The question is at which strain along [0001] under uniaxial stress the density of states near the Fermi level of ScTe (NiAs type) reaches 0.796 states/eV per atom, within 0.005 states/eV per atom. Calculations with PBEsol in the unnamed plane-wave code are used to answer it. No settings other than -2.4, -1.2, 0, +1.2 and +2.4 % could be computed in this series.

At 0 %, the result was 0.764 states/eV per atom. As the value is too low and the direction is not yet known, a second point was calculated at −1.2 %. The result was 0.745 states/eV per atom.

The last two results, joined by a straight line, indicate roughly +2.0 %. At +2.4 %, the closest setting, the result was 0.837 states/eV per atom. According to a linear estimate based on the last two runs, the target lies at about +0.8 %. The nearest possible setting is +1.2 %, and it gave 0.796 states/eV per atom. The result agrees with the target of 0.796 states/eV per atom within the tolerance, so no further runs are needed. The search took four runs.